## Choice of share of Si replaced by Pb to reach a specified lattice parameter a for SiGe (zinc blende)

The question addressed here is which share of Si replaced by Pb gives SiGe (zinc blende) a lattice parameter a of 6.33 Å, to within 0.04 Å. Runs are carried out with PET-OMAD-S in UPET. Calculations can be run only at the following settings: 0, 25, 50, 75 and 100 %.

Starting at 75 % yields 6.12 Å. The value is too low. With only one point there is no indication of direction, so a second run follows at 50 %, giving 5.92 Å. That moved away from the target, so the search turns round to 100 %, giving 6.32 Å. The search therefore stops at 100 %, where the value of 6.32 Å meets the target of 6.33 Å. In all, three runs were needed.